This section determines the shear strain between [001] and [110] at which the band gap of Li4Br3Cl (Pm-3m) reaches 5.240 eV, within 0.005 eV, using PBEsol calculations in VASP. Runs can be carried out at 0, +1.12, +2.25 and +3.38 %, and at no other setting.

At 0 %, the initial run gives 5.270 eV.

The value from the first run, made at the end of the available range, is too high. The search accordingly moves to the settings that remain on one side, beginning with +1.12 %, which gives 5.239 eV.

The target of 5.240 eV is thereby met within the tolerance, and the search ends after two runs.

Between the calculated points, the exact target of 5.240 eV corresponds to roughly +1.08 %.